Which strain along [0001] under uniaxial stress gives B2SbAs (R3m) a mean nearest-neighbour distance of 2.1455 Å, within 0.0010 Å? We address this with RPBE calculations in VASP. Calculations are available only at -0.75, 0, +0.75 and +1.5 %.

We begin with 0 %, which gives 2.1483 Å. The result to date is too high. The next step follows from the fact that stretching a crystal usually moves its atoms apart. Setting −0.75 % gives 2.1425 Å. The search ends without a setting inside the tolerance. The target, 2.1455 Å, falls between the results of the neighbours −0.75 % and 0 %. Of these, 0 % is closer, at 2.1483 Å. A linear estimate places the target at about −0.36 %.